Goal: a volume per atom of 28.762 Å³ for ZnTe (zinc blende), within 0.030 Å³, by choosing the strain along [111] under uniaxial stress. Method: PET-MAD-S 1.6, run in UPET 0.3.1. Only the settings -1.6, -0.8, 0, +0.8 and +1.6 % are open to us.

The search starts at 0 %, which gives 28.512 Å³. So far the value is too low. We know that stretching a crystal usually gives it more volume. The search therefore moves to +1.6 %. The result is 28.773 Å³. This meets the target. At +1.6 %, the value is 28.773 Å³. The search took two runs.